The question for V (bcc) is at which share of V replaced by W its density reaches 15.77 g/cm³, within 0.60 g/cm³. I am answering it with PET-OMat-S calculations in UPET 0.3.1. Runs are possible only at 0, 25, 50, 75 and 100 %, so the answer has to come from these settings.

I started at 0 %, which gives 6.30 g/cm³. First run: extreme setting, value too low. Remaining settings lie on one side. Run at 25 % gives 9.92 g/cm³.

A straight line through the last two runs reaches the target at about 65 %. The nearest available setting is 75 %, which gives 16.17 g/cm³. Since this is within the tolerance, no further runs were needed.